The aim of this part of the work was to locate the share of Mo replaced by W for which the maximum atomic spin moment of Fe3Mo3Ge2 (Pmmm) equals 2.278 μB within a tolerance of 0.004 μB. The calculations were carried out with PBE in VASP. Since runs are possible only at 0, 33.3, 66.7 and 100 %, the answer is restricted to these values.

An initial calculation at 0 % yields 2.334 μB.
With the first run at the edge of the range giving too high a value, the search could continue in one direction only, and the run at 33.3 % then gave 2.277 μB.
This is close enough to the target of 2.278 μB to fall within the tolerance, which ended the search.